Among 15 films with (11-20) faces that contain selenium, we look for an ionisation energy of 6.15 eV, allowing 0.08 eV. Candidates are calculated one after another with HSE06@PBE in GPAW. All structures had been relaxed with PBEsol before these calculations.

Earlier calculations provide the following band gaps for the candidates.

| candidate | crystal structure | film | band gap (eV) |
|---|---|---|---|
| CdPbSe2(11-20) | R-3m | 4.2 Å | 2.316 |
| TlBiTeSe(11-20) | R3m | 4.4 Å | 1.779 |
| Zn2Cd2SeS3(11-20) | – | 8 Å, Se at the surface | 3.127 |
| YHSe(11-20) | P-6m2 | 3.8 Å | 1.987 |
| GeSn2Te2Se(11-20) | P3m1 | 6.4 Å | 0.626 |
| Sn2TeSe(11-20) | R-3m | 8.7 Å | 0.896 |
| Sn2PbTe2Se(11-20) | P3m1 | 8.8 Å | 0.977 |
| SnPbSe2(11-20) | R-3m | 8.5 Å | 1.243 |
| Mg2Zn2Se3O(11-20) | – | 8 Å, O at the surface | 3.231 |
| GeSnTeSe(11-20) | R3m | 4.2 Å | 1.226 |
| CdSe(11-20) | wurtzite | 10.8 Å | 2.192 |
| NaBiSeS(11-20) | R3m | 6.1 Å | 1.271 |
| NaInSe2(11-20) | R-3m | 4.0 Å | 3.048 |
| ZnCd2Te2Se(11-20) | P3m1 | 4.4 Å | 2.769 |
| Cd2SeS(11-20) | P3m1 | 4.2 Å | 3.123 |

Earlier results for films with (11-20) faces that contain selenium show that those with a larger band gap mostly have a higher ionisation energy, which guides our choice among them.

The first result, for SnPbSe2(11-20), is 4.79 eV. The result is below the target. Next is ZnCd2Te2Se(11-20), with a larger band gap of 2.769 eV, giving 5.96 eV. A straight line through the last two results puts the target at a band gap of about 3.017 eV. The closest remaining candidate is NaInSe2(11-20) (3.048 eV), which gives 6.19 eV. That matches the target of 6.15 eV, so this is the crystal sought.